The task is to find the biaxial strain in the (0001) plane that brings the band gap of Li6BiP (P-6m2) to 0.154 eV, within 0.008 eV, using LDA (VWN) in FLEUR. Just so it's clear where the structures come from, they had been relaxed with PBE beforehand, not with the method used for these values. Before guessing, remember that the setting can only be -0.75, 0, +0.75 and +1.5 %, because those are the runs we are able to do.

The first run, at +1.5 %, gives 0.310 eV. Look at where we started: an end of the range, and the value was already too high. Only one direction is left, so we go to 0 %, which gives 0.206 eV. If the change were linear, the target would be at about -0.75 %. Nearest to that is -0.75 %, and the run there gives 0.149 eV. So we are within the tolerance of the target and can stop here.